The target is a volume per atom of 28.53 Å³ ± 0.02 Å³ for GaSb (zinc blende). The share of Ga replaced by Al is varied and each setting is evaluated with PBEsol in GPAW. Calculations are available only at the following settings: 0, 25, 50 and 75 %.

The first run, at 50 %, gives 28.83 Å³.
Too high. To determine the trend, a second run is made at 0 %, yielding 28.52 Å³.
This meets the target of 28.53 Å³ within tolerance, and the search stops.